Among 9 crystals with the zinc-blende structure, a crystal is sought whose lattice parameter a lies within 0.08 Å of 4.42 Å. The lattice parameter a is obtained candidate by candidate from revPBE+D4 calculations in the unnamed plane-wave code.

The mean atomic mass of each candidate is already known and is listed in the following table.

```
candidate,mean atomic mass (u)
CuI,95
HgSe,140
HgTe,164
BN,12
HgS,116
CdTe,120
ZnS,49
SnS,75
MnS,43
```

Within crystals with the zinc-blende structure, earlier results suggest that the lattice parameter a is mostly larger where the mean atomic mass is higher. The candidates are chosen with this in mind.

The search started from CdTe, for which the calculated lattice parameter a is 6.51 Å. Because the result is too high, a candidate with a lower mean atomic mass followed, namely BN with 12 u. The calculated value is 3.60 Å. The last two results, taken on a straight line, point to a mean atomic mass of approximately 42 u. This is best matched among the remaining crystals by MnS, with 43 u. The result was 4.90 Å. The search has concluded without a match. On the basis of the results so far and the rule that guided the search, the wanted crystal should have a mean atomic mass between 12 u and 43 u, but none of the untried candidates falls in that interval. The closest result was that of MnS, at 4.90 Å.